Target minimum direct gap for GaAlSb2 (P-4m2): search over the biaxial strain in the (001) plane

For GaAlSb2 (P-4m2), the biaxial strain in the (001) plane is to be found at which the minimum direct gap comes to 0.34 eV, with a tolerance of 0.02 eV. The runs are done with PBEsol in GPAW 26.7.0. Runs may be carried out at 0, +0.75, +1.5 and +2.25 %, and at no other settings.

The search is started at 0 %, where 0.55 eV results. Too high a value was returned by the first run, made at an extreme setting. This left settings on a single side, of which +0.75 % was taken next. It gave 0.45 eV.

From a straight line through the last two results, the target is expected near +1.57 %. The run is made at +1.5 % and gives 0.35 eV. With this, the target of 0.34 eV is met within the tolerance, and the search is ended.

The runs are summarised below in the order in which they were made.

| strain (%) | minimum direct gap (eV) |
|---|---|
| 0 | 0.55 |
| 0.75 | 0.45 |
| 1.5 | 0.35 |